The biaxial strain in its plane at which the film height of ZrTiSn2S8 (single layer) reaches 2.84 Å, within 0.01 Å, is sought by calculations with PBE in VASP. Calculations can be carried out at 0, +1, +2 and +4 % and at no other settings.

A first run is made at 0 % and gives 2.98 Å.

The first run was made at one end of the available settings, and its value was too high. Only settings on one side remain, so +1 % was run next. It gave 2.94 Å.

A linear estimate from the last two runs places the target at about +3.5 %. The run is made at +4 %, the nearest available setting, and gives 2.84 Å.

This is within the tolerance, and the search ends after three runs.